Which of 11 crystals that contain tin has a band gap of 0.57 eV within 0.05 eV? Candidates calculated in turn with PBE+D3 using GPAW 26.7.0. Relaxation was done separately, with r2SCAN. Mean atomic mass is available for every candidate:

\begin{tabular}{lr}
\hline
candidate & mean atomic mass (u) \\
\hline
ZnSnSb2 (I-42d) & 107 \\
CsSnI2Br (P4/mmm) & 117 \\
MgSnO2 (P4\_2mc) & 44 \\
In3CuAg2Sn2 (Pm) & 108 \\
SnS2 (Fd-3m) & 61 \\
ZnSnAs2 (I-42d) & 83 \\
MgSnAs2 (I-42d) & 73 \\
Zn3Sn (I4/mmm) & 79 \\
Ge15Sn (P3m1) & 76 \\
SnSiO4 (Pmma) & 35 \\
BeCdSn2P4 (I-4) & 60 \\
\hline
\end{tabular}

For crystals that contain tin, earlier results give a trend: where the mean atomic mass is higher, the band gap is mostly smaller. The choice of candidates follows this.

1. First candidate: MgSnO2. Band gap: 1.07 eV.
2. Too high, so the search moves to a higher mean atomic mass. BeCdSn2P4, with 60 u, gives 0.86 eV.
3. From the last two results, linearly, target at mean atomic mass ≈ 82 u. ZnSnAs2 comes closest with 83 u and gives 0.00 eV.
4. A line through the last two points gives mean atomic mass near 68 u. MgSnAs2, at 73 u, is nearest. Result 0.55 eV.

This crystal fits. No further candidates checked.